# Locating a given ionisation energy among films that contain gallium

Out of 15 films that contain gallium, the search looks for one with an ionisation energy of 4.94 eV ± 0.06 eV. Each candidate is calculated in turn with SCAN in VASP 6.6.1. All calculations start from structures previously relaxed with r2SCAN. Each candidate's band gap has already been calculated. The values are given in the table below.

| candidate | crystal structure | film | band gap (eV) |
|---|---|---|---|
| GaAlAs2(100) | Pmn2_1 | 6.0 Å | 0.56 |
| Al4GaAsP4(11-20) | R3m | 5.8 Å | 0.66 |
| AlGa2Sb3(11-20) | P3m1 | 8.8 Å | 0.79 |
| Sr2TaGaO6(100) | I4/m | 11.1 Å | 3.69 |
| GaAs(110) | zinc blende | 22.0 Å | 0.99 |
| Al3Ga2As5(11-20) | R3m | 6.0 Å | 0.55 |
| Ga2InSb3(100) | I-4m2 | 8.9 Å | 0.53 |
| Al2GaSb3(11-20) | P3m1 | 4.3 Å | 1.50 |
| LiGaO2(100) | Pna2_1 | 8.1 Å | 2.35 |
| Al4GaSb5(100) | Imm2 | 4.4 Å | 1.56 |
| AlGa2As2P(010) | Cm | 5.9 Å | 0.58 |
| GaInSb2(11-20) | R3m | 9.1 Å | 0.70 |
| AgGaS2(110) | I-42d | 8.2 Å | 2.09 |
| Ga2InAs3(010) | Imm2 | 12.5 Å | 0.96 |
| Ga2O3(0001) | R-3c | 9.0 Å | 3.40 |

For films that contain gallium, earlier results indicate that band gap and ionisation energy mostly rise together. Candidates with a larger band gap are therefore expected to have a higher ionisation energy. The first candidate is Al4GaAsP4(11-20), with an ionisation energy of 5.72 eV. To bring the result down, a crystal with a smaller band gap is chosen, namely Ga2InSb3(100) at 0.53 eV, and it yields 4.60 eV. This result is too low. A crystal with a larger band gap is therefore next. This is AlGa2As2P(010), with a band gap of 0.58 eV. It gives 5.49 eV. The value is above the target. Next comes a crystal with a smaller band gap: Al3Ga2As5(11-20), at 0.55 eV. Its result is 5.47 eV. After four runs, the search is complete and has not found the wanted crystal. The interval from 0.53 eV to 0.55 eV is where its band gap is expected to lie, judging by the results so far and the search rule, yet no remaining candidate falls inside it. The value closest to the aim of 4.94 eV was 4.60 eV, obtained for Ga2InSb3(100).